# Finding the pressure that gives W2MoS9 (Cmmm) a chosen lattice parameter a

The question is at which pressure the lattice parameter a of W2MoS9 (Cmmm) reaches 8.9103 Å, within 0.0090 Å. Calculations with PET-OMAD-S in UPET 0.3.1 are used to answer it. Runs can be carried out at 0, 1.5, 3 and 4.5 GPa, and at no other setting.

The initial run is made at 0 GPa and gives 8.9786 Å.

The value so far is too high. It is known that pressure usually shortens the lattice parameters. The next run therefore uses 1.5 GPa, which gives 8.9145 Å.

The target of 8.9103 Å is thus met within the tolerance. The search ends after two runs.